The question is which of 12 crystals that contain tin reaches a maximum zone-centre phonon frequency without LO shift of 733 cm⁻¹, within 30 cm⁻¹. Each candidate is calculated in turn, with PBE in VASP. Earlier calculations give the bulk modulus of each candidate. The table lists them.

| candidate | structure | bulk modulus (GPa) |
|---|---|---|
| Sn4PbSe5 | I4/mmm | 48.08 |
| Mg2ZrSnO6 | P4/mmm | 156.13 |
| LiAg2Sn | Heusler | 60.45 |
| CoRu2Sn | Heusler | 194.84 |
| Si3SnO8 | Immm | 232.83 |
| Rb2SnF6 | P-3m1 | 22.01 |
| LaSn3 | Cu3Au type | 55.15 |
| CuAuSn8 | C222 | 51.70 |
| GeSn3 | P-4m2 | 40.29 |
| GeSn3O8 | Cmmm | 177.36 |
| Si2SnC3 | Imm2 | 178.91 |
| Ba2Sn3PbO9 | P4/mmm | 137.72 |

The choice uses a trend seen before in crystals that contain tin. Crystals of this kind with a higher bulk modulus mostly have a higher maximum zone-centre phonon frequency without LO shift.

First candidate: GeSn3. Its maximum zone-centre phonon frequency without LO shift comes out at 198 cm⁻¹. Below the target. Next candidate: GeSn3O8, with a higher bulk modulus of 177.36 GPa. Result: 727 cm⁻¹. This crystal meets the target. The search is complete.